The question is which pressure brings the density of MgAlGaSe4 (I-4) to 4.335 g/cm³, within 0.020 g/cm³. Calculations with PET-MAD-S 1.6+D3(BJ) in UPET answer it. The set of possible settings is limited to 0, 1, 2 and 4 GPa.

At 0 GPa, the first result is 4.146 g/cm³.

So far the result is too low. Since pressure raises the density, the next setting is 1 GPa. It gave 4.245 g/cm³.

The linear estimate from the last two runs is about 1.9 GPa. The closest setting on offer is 2 GPa. The result is 4.336 g/cm³.

The value falls inside the tolerance. The search took three runs in all.